The band gap was to come to 1.77 eV, within 0.06 eV, for one of 13 crystals of space group P3m1 that contain sulfur. The candidates were calculated singly with PBE0@PBE in GPAW 26.7.0. Before these calculations, the structures had been relaxed with PBE+D3(BJ). The mean atomic mass of each candidate was already known and is listed below.

```
candidate    mean atomic mass (u)
Sn3Se2S4                    71.37
In4SeS3                     79.30
Ga4In4Se5S3                 76.83
W4SeS7                      86.56
WMoTe2S2                    99.85
Ga4Te3S                     86.72
WMo2S6                      63.12
W4Se7S                     110.02
Ga4SeS3                     56.76
Mo2TeSeS2                   77.10
WMoSe2S2                    83.64
Al4SeS3                     35.38
WSeS                        98.29
```

Previous results for crystals of space group P3m1 that contain sulfur indicated that the band gap mostly fell as the mean atomic mass rose, those with a higher mean atomic mass having a smaller band gap. The search followed this. For Ga4In4Se5S3, the first candidate, the band gap came out as 1.91 eV. The value was above the target. A higher mean atomic mass was needed, and WMoSe2S2, at 83.64 u, gave 1.82 eV. That result was within the tolerance, and the search among the crystals ended with this one.